So here's the problem: of 11 crystals that contain tin, which one has an effective hole mass of 1.2 mₑ, to within 0.1 mₑ? We'll compute the effective hole mass one candidate at a time, with SCAN in VASP 6.6.1. We took the structures as relaxed with PBEsol and then ran the calculations on them.

The table below lists the band gap for every candidate, taken from earlier calculations.

| candidate | band gap (eV) |
|---|---|
| HfTiSnPbO6 (F-43m) | 2.5 |
| HfSn3O8 (P2) | 2.8 |
| Si5Ge2Sn (Cm) | 0.5 |
| Rb2Sn2BrCl5 (Cmmm) | 0.9 |
| Zr2HfSn3N8 (C2/m) | 0.5 |
| Si5GeSn2 (Cmm2) | 0.4 |
| Na2MoSnO6 (R-3) | 2.7 |
| Si10Ge5Sn (P1) | 0.7 |
| Mg2SiSnN4 (Ama2) | 1.2 |
| KScSn2O6 (P4/mmm) | 2.1 |
| BaCa2Sn3O9 (P4/mmm) | 2.0 |

For crystals that contain tin, the band gap and the effective hole mass have mostly risen together in earlier results: a larger band gap, a larger effective hole mass. That tells us where to look next. We start with Si5GeSn2, and its effective hole mass comes out at 0.2 mₑ. The result is below the target, so we pick a crystal with a larger band gap, namely Mg2SiSnN4 at 1.2 eV, and get 1.3 mₑ. That meets the target of 1.2 mₑ within the tolerance, so this crystal is the answer. The search took two runs.